For BaTiO3 (Amm2), which biaxial strain in the (001) plane brings the minimum direct gap to 2.451 eV, within 0.010 eV? Each trial is a PBE calculation in ABINIT. The geometries come from an earlier relaxation with PBEsol, not from the method used for the values. The available settings are -2.4, -1.6, -0.8 and 0 %. There are no runs at any other setting.

Starting point: 0 %, which gives 2.538 eV.

Too high at an extreme setting means the search can only move one way. The next run uses -1.6 % and returns 2.430 eV.

The target lies between the results at -1.6 % and 0 %, so next is -0.8 %, between the two. It gives 2.484 eV.

The results for -1.6 % and -0.8 %, two neighbouring settings, lie on either side of 2.451 eV. Neither is within the tolerance. Closest is -1.6 %, at 2.430 eV. Joining the two results with a straight line, the target is reached at about -1.29 %.